**Which of the crystals of three elements has the desired band gap?**

Among 15 crystals of three elements, the search is for a crystal with a band gap of 4.64 eV, allowing 0.20 eV. Each candidate's band gap is computed in turn with HSE06@PBE in GPAW. The geometries were not optimised in these calculations but taken from an earlier relaxation with PBEsol.

The candidates are listed below together with their mean atomic mass, which is known beforehand.

| candidate | structure | mean atomic mass (u) |
|---|---|---|
| SiPb2Se4 | P2_1/c | 108 |
| Be3CdO4 | Pm | 25 |
| PbSb2O6 | P-31m | 61 |
| Ca2NCl | R-3m | 32 |
| Al2GaF9 | P-3m1 | 25 |
| Ca2SbCl | P3m1 | 59 |
| K2ZnO2 | Immm | 35 |
| Pt4Se3S5 | Cm | 98 |
| Cd3Te2Se | P6_3mc | 112 |
| AgPS3 | C2/m | 47 |
| Si2SnO6 | C222 | 30 |
| Li2SeO4 | Cmcm | 22 |
| BaCa3O4 | C2/m | 40 |
| Ga2HgSe4 | I-4 | 94 |
| NaLi7O4 | Cm | 11 |

Among crystals of three elements, previous calculations indicate that a higher mean atomic mass usually goes with a smaller band gap. This trend informs which candidate to examine next. The search starts with Si2SnO6, which gives 5.15 eV. The last result lies above the target, which points to a crystal with a higher mean atomic mass. BaCa3O4, at 40 u, produces 4.73 eV. The result identifies this crystal as the one sought, which concludes the search.